CoRhAs (Pnma): finding the strain along [010] under uniaxial stress that gives a chosen volume per atom

We seek the strain along [010] under uniaxial stress at which the volume per atom of CoRhAs (Pnma) comes to 13.265 Å³, within 0.008 Å³. Each run is a calculation with PBE in VASP. Only the settings 0, +1.2, +2.4 and +3.6 % can be computed.

We begin at 0 %. The result is 13.165 Å³. At this stage the value is too low. Because stretching a crystal usually gives it more volume, the search moves to +1.2 %. The result is 13.211 Å³. By a linear estimate, the target lies at about +2.6 %. The closest setting we can use is +2.4 %, which gives 13.261 Å³. This lies within the tolerance. The search ends here.